Adjustment of strain along [001] under uniaxial stress to reach the required minimum direct gap of NbFeSb (half-Heusler)

For NbFeSb (half-Heusler), the strain along [001] under uniaxial stress was sought at which the minimum direct gap equalled 0.81 eV to within 0.01 eV. All runs used G0W0@PBEsol in VASP. Structural relaxation had been done separately, with PBEsol. Only the settings 0, +1.5, +3 and +4.5 % were available for runs.

At +1.5 %, the initial run yielded 0.86 eV.
The result exceeded the target, and a single run did not show which way to go. A second run at 0 % gave 0.89 eV.
The last two runs, joined by a straight line, indicated about +4.0 %. At +4.5 %, the closest available, the result was 0.79 eV.
A straight line through the last two runs reached the target at about +3.6 %. The nearest available setting was +3 %, which gave 0.81 eV.
That value lay within the tolerance, and the search was closed.